At which biaxial strain in the (0001) plane does the band gap of BN (P-6m2) reach 5.112 eV, within 0.010 eV? We answer this with r2SCAN calculations in Quantum ESPRESSO. We used crystal structures relaxed earlier with rev-vdW-DF2. We can run calculations at -4.5, -3, -1.5 and 0 %, and at no other settings.

The search begins at −1.5 %, with a result of 5.031 eV. This is too low, and a single run does not show which way to go, so a second run follows at −4.5 %. It gives 5.199 eV. A linear estimate from the last two results puts the target near −2.9 %. We therefore run at −3 %, the closest available setting, and obtain 5.117 eV. That is within the tolerance, so the search stops here.